To find the biaxial strain in the (100) plane that brings the density of KLaRu2O6 (P4/mmm) to 6.71 g/cm³ within 0.01 g/cm³, a series of PBEsol calculations was run in VASP. Calculations are, however, available only at -3, -2, -1 and 0 %, so the answer must be drawn from these settings alone.

The first run, at 0 %, gives 6.63 g/cm³.
Because stretching a crystal usually lowers its density, a value that is too low indicates which side of the range to explore. The next run, at −2 %, yields 6.80 g/cm³.
Drawing a straight line through the two most recent results, one expects the target at roughly −0.9 %. At −1 %, the nearest available setting, the value is 6.71 g/cm³.
The target of 6.71 g/cm³ is thereby met to within the tolerance, and the search stops here.